Sought: the biaxial strain in the (010) plane that gives AlGa2InP4 (Pm) a mean nearest-neighbour distance of 2.4040 Å ± 0.0007 Å. Method: CHGNet 0.3.0. Program: the chgnet package. Calculations are available only at 0, +0.5, +1 and +1.5 %.

An initial calculation at +0.5 % gives 2.4020 Å.

It is known that stretching a crystal usually moves its atoms apart. As the value so far is too low, the search continued with +1 %. The result was 2.4054 Å. No setting meets the tolerance. The neighbouring settings +0.5 % and +1 % bracket the target 2.4040 Å, but neither result is close enough. The closest is +1 %, with 2.4054 Å. Linear interpolation between the two results reaches the target at about +0.79 %.